The density of Fe2Ni5Cu (Pmmm) was calculated with VASP 6.6.1 at the PBE level for several values of the biaxial strain in the (001) plane, until a value of 8.574 g/cm³ was reached within 0.007 g/cm³. The available settings are restricted to -0.5, 0, +0.5 and +1 %.

A value of 8.663 g/cm³ resulted from the initial run at −0.5 %. The value obtained so far was too high. Since stretching a crystal usually lowers its density, the search moved to +0.5 %, which gave 8.594 g/cm³. A linear estimate from the previous two runs suggests +0.79 %. Accordingly, +1 % was chosen as the nearest available setting, yielding 8.560 g/cm³. No setting was found that meets the tolerance. The results for +0.5 % and +1 %, two neighbouring settings, lie on either side of 8.574 g/cm³. With 8.560 g/cm³, +1 % comes closest. Interpolating linearly between the two results gives an estimate of about +0.79 %.